## Searching among crystals of space group Cm for a given shear modulus

The task: find which of 10 crystals of space group Cm reaches a shear modulus of 38 GPa, within 2 GPa, calculating one candidate at a time with SevenNet-0 in SevenNet. Earlier calculations supply the following values of mean nearest-neighbour distance:

\begin{tabular}{lr}
\hline
candidate & mean nearest-neighbour distance (Å) \\
\hline
Ge11C & 2.33 \\
HfTa3Nb2N6 & 2.18 \\
Cd4TeSeS2 & 2.63 \\
In4Ni5Cu2Ag2Pd3 & 2.64 \\
Ti4Pb2ClO9F & 2.02 \\
In2GeSnO7 & 1.91 \\
Ga4AsP3 & 2.39 \\
Ga3InSb2AsP & 2.52 \\
Al2Ga3InAs4N2 & 2.16 \\
ScAlGa2O6 & 1.89 \\
\hline
\end{tabular}

The choice is guided by earlier results for crystals of space group Cm: where the mean nearest-neighbour distance is larger, values of shear modulus are mostly lower.

1. The first result, for Ga3InSb2AsP, is 18 GPa.
2. That is too low, so a crystal with a smaller mean nearest-neighbour distance comes next: Ge11C, with 2.33 Å. It gives 17 GPa.
3. Moving to Ge11C took the result away from the target, so the mean nearest-neighbour distance is only a rough guide. The search goes on. To bring the result up, Al2Ga3InAs4N2 is calculated next, with a smaller mean nearest-neighbour distance of 2.16 Å. It gives 23 GPa.
4. The value is too low, so Ti4Pb2ClO9F is tried next for its smaller mean nearest-neighbour distance of 2.02 Å. It gives 34 GPa.
5. Through the last two results, a straight line meets the target near a mean nearest-neighbour distance of 1.97 Å. In2GeSnO7, with 1.91 Å, is closest of those left and gives 39 GPa.

This is the crystal that was looked for, and the search ends.